Target: a volume per atom of 9.613 Å³ ± 0.020 Å³ for FeO (rock salt), by adjusting the biaxial strain in the (001) plane. Calculations: PBEsol, Quantum ESPRESSO 7.5. Runs are restricted to -2, -1, 0, +1 and +2 %, and no other settings can be requested.

The first run, at 0 %, gives 9.578 Å³. The current result is too low, and stretching a crystal usually gives it more volume. The search therefore moves to +1 % and obtains 9.677 Å³. The closest result is 9.578 Å³ for 0 %, which is still outside the tolerance. Its neighbour setting gives a result on the other side of 9.613 Å³, so the target lies between 0 % and +1 %. A straight line through both results crosses the target at about +0.4 %.